## Finding the pressure that gives AlInAs2 (P-4m2) the wanted change in volume per atom

The goal is a change in volume per atom of -2.58 % for AlInAs2 (P-4m2), within 0.30 %. We change the pressure and calculate the change in volume per atom with r2SCAN, using VASP. Only the settings 2, 4, 6 and 8 GPa can be used for the runs.

Run 1 is at 6 GPa. We get -7.32 %.

This is too low. One run does not show which way to go. So we make a second run at 4 GPa. It gives -5.19 %.

We draw a straight line through the last two results. It meets the target at about 1.5 GPa. We run at 2 GPa, the closest setting we have, and get -2.77 %.

That meets the target of -2.58 %. No more runs are needed.